You wanted to know which of the 12 gallium-doped crystals has a substitution energy of 0.9 eV, within 0.2 eV. Since the substitution energy has to be calculated for one candidate at a time, I ran them one after another with PBE in VASP 6.6.1.

Earlier calculations give the change in volume per atom for every candidate, and I have collected these in the following table.

| candidate | crystal structure | defect | change in volume (%) |
|---|---|---|---|
| AlNi | CsCl type | Ga-doped, cell of 32 atoms | 0.1 |
| Si3SnO8 | Immm | Ga-doped, cell of 48 atoms | 2.0 |
| HfSiO4 | F-43m | Ga-doped, cell of 24 atoms | 4.3 |
| Cu2ZnSnS4 | I-4 | Ga-doped, cell of 32 atoms | −1.7 |
| BaMgMnO3 | Imm2 | Ga-doped, cell of 36 atoms | 0.6 |
| Zr2AlN | P6_3/mmc | Ga-doped, cell of 32 atoms | −0.2 |
| Co3RhSi4 | R3 | Ga-doped, cell of 32 atoms | 0.8 |
| AlCuS2 | I-42d | Ga-doped, cell of 32 atoms | 0.3 |
| ZnCdSeS | R3m | Ga-doped, cell of 28 atoms | 1.6 |
| ZrHfSi2O8 | I-4m2 | Ga-doped, cell of 36 atoms | 2.0 |
| Mg2Zn5O7 | R3m | Ga-doped, cell of 42 atoms | 0.6 |
| Al2PN | P3m1 | Ga-doped, cell of 36 atoms | 0.5 |

Among gallium-doped crystals, a larger change in volume per atom has mostly gone with a higher substitution energy in earlier results, which helped decide which candidate to try. The first candidate was Ga-doped Cu2ZnSnS4, with a substitution energy of −0.7 eV. Since the result was below the target, I moved to Ga-doped Zr2AlN, with a larger change in volume per atom of −0.2 %, and got −0.2 eV. That is too low, so next I took a crystal with a larger change in volume per atom: Ga-doped Al2PN, whose change in volume per atom is 0.5 %. It gave 1.2 eV. From a straight line through the last two results I estimated a change in volume per atom of about 0.4 %, and Ga-doped AlCuS2, at 0.3 %, was the closest one still untried. Its result was 1.0 eV. This is therefore the crystal the search was meant to find, reached after four runs.